The biaxial strain in the (0001) plane at which VMoN2 (P-6m2) reaches a set volume per atom

The task is to find the biaxial strain in the (0001) plane at which the volume per atom of VMoN2 (P-6m2) reaches 9.25 Å³, within 0.02 Å³. Calculations with PBE in VASP answer this. Calculations are available only at -1, 0, +1 and +2 %.

The search starts at 0 %. The result is 9.40 Å³. A result that is too high calls for a change of setting. The change is chosen because stretching a crystal usually gives it more volume. -1 % is taken next. It yields 9.26 Å³. The tolerance is met. The search took two runs in total.